Which of the 12 crystals that contain tantalum has a formation energy of −1.26 eV/atom? A result within 0.05 eV/atom is accepted, and the formation energy is obtained for each candidate separately from PET-MAD-S 1.6 calculations in UPET. The following values of the volume per atom are available from earlier calculations.

```
candidate	volume per atom (Å³)
TaAl5 (P-3m1)	16.4
TaW5 (P2/m)	16.2
HfTa2NbSi4 (Pmm2)	16.4
TaNb3 (Fm-3m)	18.2
TaPtMo2 (P4_2/mmc)	16.0
TaNbMoP3 (P3m1)	15.3
Ta3NbN5 (Cm)	11.2
TaNbV2Si4 (Pmmm)	14.3
Ta2VW3 (Cmmm)	16.2
TaNbSe8 (P422)	23.0
TaVN2 (P-6)	10.5
Ta4CN3 (Fmm2)	10.9
```

For crystals that contain tantalum, earlier results indicate that the formation energy is mostly higher where the volume per atom is larger. This trend is used in choosing the next candidate.

The first candidate is HfTa2NbSi4, and its formation energy is found to be −0.32 eV/atom.

The value lies above the target. A candidate with a smaller volume per atom is therefore needed, and TaVN2, with 10.5 Å³, is calculated, giving −1.26 eV/atom.

This crystal meets the target within the tolerance, and no further candidates are examined after two runs.